## A crystal with a specified cohesive energy from among crystals of three elements

To find a crystal among 11 crystals of three elements with a cohesive energy of 5.051 eV/atom (within 0.100 eV/atom), candidates were calculated one after another at the r2SCAN level using VASP. Structural relaxation preceded these calculations and was done with r2SCAN+D3(BJ). The previously known mean atomic masses of the candidates are collected in the following table.

```
candidate	structure	mean atomic mass (u)
BiTeI	P3m1	154
PTeI	P3m1	95
TeCO	R3m	52
SeCO	R3m	36
SiTeS	Ima2	63
SbTeI	P3m1	125
CSO	R3m	20
AsTeI	P3m1	110
Si2TeS3	Cm	47
SnSeS	P2/m	77
SiSeS	P2/m	46
```

Among crystals of three elements, a higher mean atomic mass has mostly gone with a lower cohesive energy in earlier results, and the choice of candidates is guided by this. The first candidate is AsTeI, with a calculated cohesive energy of 2.250 eV/atom. As the result is too low, SeCO was taken next because of its lower mean atomic mass, 36 u, and it gives 4.665 eV/atom. A linear estimate from the last two results places the target near a mean atomic mass of 24 u. The closest remaining candidate is CSO, with 20 u. It gives 4.986 eV/atom. As this value agrees with 5.051 eV/atom within the tolerance, this is the crystal sought, and the search ends here.